The task: among 9 crystals of four elements, find one with a Debye temperature of 654.0 K, within 20.0 K. Each candidate is calculated in turn with MACE-MPA-0+D3(BJ) in MACE 0.3.16. Earlier calculations give the mean nearest-neighbour distance of each candidate. The table lists them.

```json
[
  {"candidate": "SiGeSn2O8", "structure": "Pmmm", "mean nearest-neighbour distance (Å)": 1.8903},
  {"candidate": "LiTa2AgO6", "structure": "Cmmm", "mean nearest-neighbour distance (Å)": 2.0873},
  {"candidate": "Ga2In2Bi3As", "structure": "R3m", "mean nearest-neighbour distance (Å)": 2.7117},
  {"candidate": "Ga5InAs5P", "structure": "Cm", "mean nearest-neighbour distance (Å)": 2.4451},
  {"candidate": "GaIn4SbAs4", "structure": "Imm2", "mean nearest-neighbour distance (Å)": 2.5961},
  {"candidate": "Ba2ZrPbO6", "structure": "Fm-3m", "mean nearest-neighbour distance (Å)": 2.2906},
  {"candidate": "CuSiSbS", "structure": "R3m", "mean nearest-neighbour distance (Å)": 2.2729},
  {"candidate": "SiGe2SnO8", "structure": "Cmmm", "mean nearest-neighbour distance (Å)": 1.8659},
  {"candidate": "Lu2ScGaO6", "structure": "P-6m2", "mean nearest-neighbour distance (Å)": 2.0348}
]
```

We can use a trend here. Earlier results for crystals of four elements show that the Debye temperature is mostly lower where the mean nearest-neighbour distance is larger. This points to the next candidate.

We start with LiTa2AgO6. The result is 493.6 K.

Below target, so the search turns to a smaller mean nearest-neighbour distance. SiGeSn2O8 has 1.8903 Å and gives 661.0 K.

It meets the tolerance. This crystal is the answer, found after two runs.